Objective: find the share of As replaced by Si at which the lattice parameter a of NbAs2 (C2/m) reaches 9.447 Å, within 0.004 Å. Method: PET-OMat-S calculations in UPET 0.3.1. The set of permitted settings is 0, 4.17, 8.33 and 12.5 %. Runs outside this set are not possible.

The search starts at 4.17 %, which gives 9.425 Å.

This is below the target. One run does not show which direction to go, so a second run is made at 0 %. It gives 9.448 Å.

The result meets the target of 9.447 Å within tolerance. The search ends after two runs.

Interpolating between the runs places the exact value of 9.447 Å near 0.18 %.